### Locating the thickness of a film with (0001) faces at which Ga2O3 (R-3c) attains a prescribed minimum direct gap

Calculations with PBEsol in Quantum ESPRESSO 7.5 are used to determine the thickness of a film with (0001) faces at which Ga2O3 (R-3c) attains a minimum direct gap of 2.862 eV, to within 0.007 eV. At our disposal are runs at the settings 6.7, 9, 11.2 and 13.4 Å and at no others, and it is within this set that the answer has to be found.

The search opens with a run at 11.2 Å, which gives 2.874 eV. As the result is too high and one run is not enough to tell the direction, we try 6.7 Å next, which gives 3.219 eV. Going the other way, since the last step led away from the target, we try 13.4 Å and obtain 2.857 eV. That meets the target. The setting sought is 13.4 Å, with a result of 2.857 eV, found in three runs.

The runs described above are collected in the following table in the order in which they were carried out.

| thickness (Å) | minimum direct gap (eV) |
|---|---|
| 11.2 | 2.874 |
| 6.7 | 3.219 |
| 13.4 | 2.857 |